## A search of crystals of three elements by mean nearest-neighbour distance

I used HSE06 in VASP 6.6.1 to find which of 13 crystals of three elements reaches a mean nearest-neighbour distance of 2.50 Å. The tolerance was 0.04 Å, and each run covered one candidate. The candidates and their known mean atomic mass:

```
candidate              mean atomic mass (u)
MgCdTe2 (Pmc2_1)                       98.0
Bi2TeO2 (I4/mmm)                      115.5
ZnGeAs2 (I-42d)                        72.0
Ca2HfSe4 (I4/mmm)                      82.1
CuBS2 (I-42d)                          34.6
BaSrTe2 (R-3m)                        120.0
TiPdSn (half-Heusler)                  91.0
TiNiGe (half-Heusler)                  59.7
InBiO3 (Cm)                            74.4
Cs3TeF (Pm-3m)                        109.1
Ga2SbP (Pmc2_1)                        73.0
YGaN2 (R-3m)                           46.7
Ga4SbAs3 (P-43m)                       78.2
```

Earlier results for crystals of three elements show that those with a higher mean atomic mass mostly have a larger mean nearest-neighbour distance. I used that to choose among the candidates.

ZnGeAs2 came first. Its mean nearest-neighbour distance is 2.45 Å.

The result is below the target. I moved to a crystal with a higher mean atomic mass, InBiO3 with 74.4 u. It comes out at 2.09 Å.

The rule of thumb doesn't hold for InBiO3. Its result moved away from the target, so mean atomic mass is not the whole story. Since the value falls short of the target, the next candidate is MgCdTe2, whose mean atomic mass is higher at 98.0 u. Its result is 2.81 Å.

The linear estimate from the last two results points to a mean atomic mass near 87.8 u. The closest remaining candidate is TiPdSn, with 91.0 u. Its result is 2.66 Å.

The last two results, on a straight line, reach the target at a mean atomic mass near 83.5 u. Among the candidates left, Ca2HfSe4 is nearest with 82.1 u. It comes out at 2.64 Å.

The value is too high. Next came Ga4SbAs3, with a lower mean atomic mass of 78.2 u. That gives 2.50 Å.

So this is the crystal that meets 2.50 Å.